Goal: find which of 12 crystals of space group R-3m that contain phosphorus has a band gap of 1.077 eV, within 0.100 eV. We calculate the band gap one candidate at a time with r2SCAN in VASP 6.6.1.

Each candidate's formation energy is known from previous calculations and listed below.

| candidate | formation energy (eV/atom) |
|---|---|
| Zn6AsP3 | -0.061 |
| Ba2PCl | -1.961 |
| NaPF4 | -2.114 |
| Cs4HgP2 | -0.482 |
| B6P | -0.329 |
| CaP2C | -0.151 |
| TaNbP2 | -0.588 |
| Zn2PBr | -0.377 |
| InP3 | -0.141 |
| Li4HgP2 | -0.636 |
| K2PbP3 | -0.004 |
| Li4MgP2 | -0.676 |

For crystals of space group R-3m that contain phosphorus, past results show formation energy and band gap mostly moving in opposite directions: a higher formation energy, a smaller band gap. That steers the search.

We started with Li4HgP2. Its band gap comes out at 0.811 eV. Too low, so we chose Li4MgP2, with a lower formation energy of -0.676 eV/atom. It gives 1.157 eV. So this crystal is the one the search was after. Done after two runs.